Here the task is to tune the share of Sc replaced by La until the Poisson's ratio of ScAs (rock salt) is 0.2770, within 0.0070. The runs are done with PET-OMAD-S in UPET 0.3.1. In this exercise, calculations are limited to 0, 25, 50 and 100 %.

At 0 %, the first calculation gives 0.2583.

With 25 %, the next run gives 0.2781. This is the only direction left, because the first run used the last setting at one end of the range and its value was too low.

This lies within the tolerance of the target, so no further runs are needed.

By interpolation, the setting for exactly 0.2770 is about 23.6 %.